### Films with (010) faces screened for ionisation energy

Among 13 films with (010) faces, the target is an ionisation energy of 6.60 eV to within 0.09 eV. Calculations use r2SCAN in VASP and treat one candidate at a time. For each candidate, the band gap is known from earlier calculations:

| candidate | crystal structure | film | band gap (eV) |
|---|---|---|---|
| Cd2Pb3Se5(010) | C2/m | 9.0 Å | 1.250 |
| CaF2(010) | Pmc2_1 | 12.5 Å | 6.437 |
| AlB3P2N2(010) | Cm | 6.1 Å | 1.207 |
| ScIn2Cu3O6(010) | C2/m | 9.8 Å | 0.871 |
| In5Sb2AsP2(010) | Cm | 4.4 Å | 1.759 |
| ScOF(010) | P2_1/c | 10.2 Å | 3.092 |
| Al2GaAs2P(010) | Imm2 | 17.8 Å | 1.343 |
| Al2GaAs3(010) | Imm2 | 12.1 Å | 1.382 |
| Ti2N2O(010) | Cc | 10.2 Å | 1.931 |
| AlGaIn4As6(010) | Cm | 12.6 Å | 1.070 |
| AlIn2As3(010) | Imm2 | 18.9 Å | 1.145 |
| Sc2GeTe3Se(010) | Imm2 | 11.6 Å | 0.565 |
| MgSc2GeO6(010) | P2_1/c | 10.6 Å | 3.594 |

For films with (010) faces, earlier results indicate that the ionisation energy is mostly higher where the band gap is larger. The choice of candidates follows this trend. We start with CaF2(010): 8.29 eV. To bring the value down, ScOF(010) is chosen for its smaller band gap of 3.092 eV. It yields 3.91 eV. Below target, so the search moves to MgSc2GeO6(010), with a larger band gap (3.594 eV), and obtains 6.66 eV. This crystal meets the target of 6.60 eV, and the search stops here.